**Screening of crystals that contain germanium for a target shear modulus**

Calculations with MACE-MPA-0 in MACE 0.3.16 were performed for one candidate at a time, to identify which of 11 crystals that contain germanium has a shear modulus of 47 GPa within 2 GPa.

For each candidate, the formation energy is available from earlier calculations and is given in the following table.

```
candidate   structure  formation energy (eV/atom)
ZrHfSiGeO8         Pm                      -2.853
HfGeN2         P4/mmm                      -0.508
SiGe2Pb           R3m                       0.214
CoNi2PdGe4         Pm                      -0.311
Al2GeSnO6          R3                      -2.181
Ca2MgGe2Pb        I-4                      -0.287
Ge3Sn4Pb3        Imm2                       0.169
Si2Ge3Sn        I-4m2                       0.070
Zr3Ge3N8           R3                      -0.590
BaSrCu2Ge6       Amm2                      -0.328
Zn2SiGeAs4         Pc                      -0.184
```

The choice of candidates relied on earlier results for crystals that contain germanium, in which the shear modulus is mostly lower where the formation energy is higher.

The calculation for ZrHfSiGeO8, taken first, yields 55 GPa. Too high. Moving to a higher formation energy, the next candidate is Al2GeSnO6 (-2.181 eV/atom), which yields 67 GPa. Contrary to the expected trend, the result for Al2GeSnO6 is further from the target. The formation energy is therefore not all that counts. Further candidates were calculated. To lower the result, a candidate with a higher formation energy was selected: Zr3Ge3N8, with -0.590 eV/atom. It gives 46 GPa. The result matches the target of 47 GPa within the tolerance, so this is the crystal sought.